# Targeting a given minimum direct gap within crystals of three elements

The question is which of 14 crystals of three elements has a minimum direct gap of 0.74 eV, within 0.10 eV. The minimum direct gap is calculated with r2SCAN in VASP, one candidate at a time. The calculations rest on structures relaxed earlier with PBE. Known values of mean atomic mass for the candidates are as follows.

```
candidate	mean atomic mass (u)
Al2SbAs (R3m)	63
Zr2HfO6 (P-3m1)	51
Al4N3F3 (C2)	21
AlB6Sb7 (R3)	67
Zr5SiN8 (I-4)	43
Pb5Se3S2 (R-3m)	134
Al2CS (R3m)	25
SnSiO4 (F222)	35
Bi2SeO2 (I4/mmm)	106
Li2HfN2 (P-3m1)	44
Hf3SnO8 (Pmm2)	65
LaNbO4 (I4_1/a)	49
YAsO4 (I4_1/amd)	38
Ba2TiO4 (I4/mmm)	55
```

Earlier results for crystals of three elements show that those with a higher mean atomic mass mostly have a smaller minimum direct gap, and this guides the choice of candidates. For Al2CS, the first candidate, the result is 2.18 eV. The next candidate, Al2SbAs, has a higher mean atomic mass of 63 u, chosen because the last result was too high. Its result is 0.79 eV. This is the crystal that matches 0.74 eV, found after two runs.